Among 11 films with (001) faces that contain iron, a crystal with a net spin moment per atom of 2.744 μB, within 0.060 μB, is sought. Candidates are calculated one after another with PBEsol, using the unnamed plane-wave code. Values of the density of states near the Fermi level from earlier calculations are available for all candidates and are collected below.

| candidate | crystal structure | film | DOS within 0.2 eV of the Fermi level (states/eV per atom) |
|---|---|---|---|
| Sr2FeO3(001) | Immm | 12.4 Å | 0.46 |
| FeCo4Ru(001) | – | 8 Å, Ru at the surface | 1.14 |
| AlGa2Fe4(001) | – | 10 Å, Ga at the surface | 0.69 |
| FeCo4Ni4(001) | I4/mmm | 5.2 Å | 1.46 |
| FeCo2Ru(001) | – | 8 Å, Ru at the surface | 1.08 |
| FeGe(001) | P2_13 | 11.5 Å | 0.97 |
| AlFe4Si2(001) | – | 10 Å, Si at the surface | 0.58 |
| Al3Fe2(001) | I4/mmm | 7.1 Å | 0.80 |
| Fe(001) | bcc | 4.2 Å | 1.20 |
| Mn4Fe9Pd2(001) | – | 13 Å, Pd at the surface | 1.16 |
| FeNi2Cu(001) | – | 9 Å, Cu at the surface | 0.89 |

Earlier results for films with (001) faces that contain iron show that those with a higher density of states near the Fermi level mostly have a larger net spin moment per atom. This guides the choice of candidates. Beginning with Sr2FeO3(001), the calculation yields a net spin moment per atom of 0.445 μB. As the value is too low, a candidate with a higher density of states near the Fermi level is selected, namely Fe(001), with 1.20 states/eV per atom. Its result is 2.748 μB. The crystal thus meets the target of 2.744 μB, and the search concludes.